The question here is which pressure gives NaZnSb (P4/nmm) a volume per atom of 22.74 Å³, within 0.10 Å³. I calculated it with PET-MAD-S 1.6 in UPET 0.3.1. Runs are possible at 0, 1, 2 and 3 GPa and at no other settings.

Starting at 1 GPa, I get 23.29 Å³.

The result so far is too high. Since pressure lowers the volume per atom, I moved to 2 GPa, which gives 22.68 Å³.

This meets the target of 22.74 Å³ within the tolerance, and I stopped after two runs.

An interpolation between the runs puts exactly 22.74 Å³ at about 1.90 GPa.